This search concerns HfB2 (P6/mmm). We want its minimum optical phonon frequency to come to 458 cm⁻¹, within 1 cm⁻¹, by choosing the strain along [0001] under uniaxial stress. Each setting is calculated with r2SCAN in GPAW. Settings in between cannot be run. The allowed settings are -1.6, -0.8, 0, +0.8 and +1.6 %.

The first run is at 0 %. It gives 447 cm⁻¹. We are below the target. With one run, the trend is unknown. The next run is at -0.8 % and gives 452 cm⁻¹. Draw a straight line through the last two results. It meets the target near -1.76 %. The closest setting we can use is -1.6 %, which gives 458 cm⁻¹. This result matches 458 cm⁻¹ within the tolerance. So the search is complete.